### A search by minimum direct gap among films with (11-20) faces that contain oxygen

This search goes through 11 films with (11-20) faces that contain oxygen to find a minimum direct gap of 1.116 eV, within 0.100 eV. We calculate the minimum direct gap with r2SCAN in VASP for one crystal at a time.

Earlier calculations give the mean nearest-neighbour distance of each candidate, as the following table lists.

```
candidate      crystal structure    film  mean nearest-neighbour distance (Å)
LuYO3(11-20)                P3m1   5.5 Å                                 2.13
LaCuO2(11-20)               R-3m   3.8 Å                                 1.90
MgO(11-20)              wurtzite   9.9 Å                                 1.93
NaCNO(11-20)                 R3m   8.6 Å                                 1.49
KNO3(11-20)                  R3m   8.3 Å                                 1.56
ScAlO3(11-20)                R3c   5.1 Å                                 1.88
MgSiO3(11-20)                R3c   7.3 Å                                 1.72
Cs2O(11-20)                 R-3m  14.4 Å                                 2.75
LaLuO3(11-20)               P3m1   7.5 Å                                 2.19
NaSbO3(11-20)                R-3   5.3 Å                                 1.99
GaInO3(11-20)                R3c   5.3 Å                                 1.96
```

To choose among the candidates, the search uses what earlier results show for films with (11-20) faces that contain oxygen, namely that a larger mean nearest-neighbour distance mostly comes with a smaller minimum direct gap. Starting with LaLuO3(11-20), we find a minimum direct gap of 3.481 eV. This is too high, so the next candidate has a larger mean nearest-neighbour distance: Cs2O(11-20), with 2.75 Å. It gives 1.175 eV. This value meets the target of 1.116 eV, so the search has found its crystal.